We search 9 crystals that contain barium for a formation energy of -2.797 eV/atom, within 0.030 eV/atom. One candidate is calculated at a time, with vdW-DF-cx in SIESTA.

Earlier calculations provide the volume per atom for all candidates, as listed here.

| candidate | volume per atom (Å³) |
|---|---|
| Ba2I2O (Ibam) | 35.0 |
| BaS (P6_3/mmc) | 39.1 |
| Ba3CaPd2O6 (C2) | 16.3 |
| BaHfN2 (P4/nmm) | 17.7 |
| Ba2LaRuO6 (C2/m) | 15.6 |
| BaSrHfTiO6 (Pmmm) | 13.2 |
| BaNb2PbO6 (Fm-3m) | 13.5 |
| Ba2Cl2O (Ibam) | 28.3 |
| Ba3Mo2O7 (I4/mmm) | 14.5 |

In earlier results for crystals that contain barium, the volume per atom and the formation energy mostly rise together. A larger volume per atom points to a higher formation energy. This guides the search.

1. The search begins with BaHfN2, which gives -1.811 eV/atom.
2. The result is above the target. Next is BaSrHfTiO6, whose volume per atom is smaller, at 13.2 Å³. It gives -3.582 eV/atom.
3. A linear estimate from the last two results gives a volume per atom of about 15.2 Å³. The closest remaining candidate is Ba2LaRuO6, at 15.6 Å³. The result is -2.672 eV/atom.
4. A straight line through the last two results points to a volume per atom of about 15.3 Å³. So Ba3Mo2O7, with 14.5 Å³, is next. This gives -2.784 eV/atom.

Result: Ba3Mo2O7, with -2.784 eV/atom. This meets the target of -2.797 eV/atom.